Finding the pressure that gives ScZnInO4 (R3m) a chosen minimum direct gap

At which pressure does the minimum direct gap of ScZnInO4 (R3m) reach 1.878 eV, within 0.010 eV? This section answers the question with rev-vdW-DF2 calculations in CP2K. Before these calculations, the structures had been relaxed with another method, LDA. You may choose only among 0, 4, 8 and 12 GPa, since no other settings can be run.

A first calculation at 12 GPa yields 2.125 eV. The first run was made at an extreme setting, and the result was above the target. This leaves settings on one side only. We therefore try 4 GPa next and obtain 1.968 eV. A straight line through the last two runs reaches the target at about -0.6 GPa. The nearest available setting is 0 GPa, which gives 1.882 eV. That is close enough to 1.878 eV, and no further runs are needed.